### Which of the crystals that contain gold has the wanted elastic constant C12

Target: an elastic constant C12 of 92 GPa, give or take 3 GPa. Candidates: 12 crystals that contain gold. Method: PET-OMat-S in UPET 0.3.1, one crystal per run.

For every candidate, the volume per atom is available from earlier calculations. They are listed below.

| candidate | volume per atom (Å³) |
|---|---|
| MnAuAs (P4/nmm) | 18.1 |
| CuAuSb (P4/nmm) | 19.1 |
| AuPtSn2 (P-3m1) | 22.2 |
| GaAuO2 (R-3m) | 12.5 |
| Ni6AuHg (P-6m2) | 12.9 |
| Fe2CuAuAs2 (P-4m2) | 15.2 |
| LiInCuAu (F-43m) | 15.9 |
| La2MgAu2Sn (P3m1) | 26.8 |
| NbAu7 (Im-3m) | 18.1 |
| In2Au2Bi (P3m1) | 25.8 |
| Au5Pt3 (P4mm) | 17.0 |
| InAu3Pd (P3m1) | 20.3 |

Earlier results on crystals that contain gold link the two properties. Where the volume per atom is larger, the elastic constant C12 is mostly lower, and this guides which candidate to try.

The first crystal calculated is Fe2CuAuAs2. Result: 229 GPa.

The result is above the target, so we move to a larger volume per atom. La2MgAu2Sn has 26.8 Å³ and gives 71 GPa.

A straight line through the last two results puts the target at a volume per atom of about 25.3 Å³. Of the candidates left, In2Au2Bi comes nearest, at 25.8 Å³, and gives 47 GPa.

The result for In2Au2Bi moved away from the target, against the rule of thumb. So the volume per atom is not all that counts. The search goes on. Since that is too low, we pick a crystal with a smaller volume per atom, namely AuPtSn2 at 22.2 Å³. It gives 78 GPa.

On a straight line through the last two points, the target needs a volume per atom of roughly 20.6 Å³. Nearest among those left: InAu3Pd, at 20.3 Å³. It gives 91 GPa.

So this is the crystal we were looking for.